Screening crystals of three elements by density

We have 14 crystals of three elements and want the one whose density is 6.61 g/cm³, give or take 0.10 g/cm³. Using PBE in the unnamed code, we compute the density candidate by candidate. The mean atomic mass is already known for every candidate, as listed below.

| candidate | structure | mean atomic mass (u) |
|---|---|---|
| Mg2ZnO3 | Immm | 27.0 |
| Zn2BeO3 | Cmc2_1 | 31.3 |
| Tl3ICl2 | P3m1 | 135.2 |
| MgZn5O6 | Cmmm | 37.3 |
| ZrAl5N6 | P-6m2 | 25.8 |
| CaHfAs2 | P-3m1 | 92.1 |
| Ge3Te2S | P6/mmm | 84.2 |
| In5Sb2As3 | Pm | 104.2 |
| TiPdSe4 | P2/m | 78.4 |
| NbMoTe4 | P-6m2 | 116.5 |
| NbMo3Te8 | P-6m2 | 116.8 |
| Hf2SiO6 | I4/mmm | 53.5 |
| Ti2BN | Cmcm | 30.1 |
| Ti2GaS3 | P-6m2 | 43.6 |

We can use a trend from earlier results. For crystals of three elements, the density is mostly higher where the mean atomic mass is higher.

First up is Ti2GaS3, with a density of 4.19 g/cm³. That is too low, so next we take a crystal with a higher mean atomic mass: NbMoTe4, whose mean atomic mass is 116.5 u. It gives 6.93 g/cm³. A straight line through the last two results puts the target at a mean atomic mass of about 108.0 u. Of those left, In5Sb2As3 comes nearest (104.2 u), and it gives 6.61 g/cm³. That matches 6.61 g/cm³ within the tolerance, so this crystal is our answer.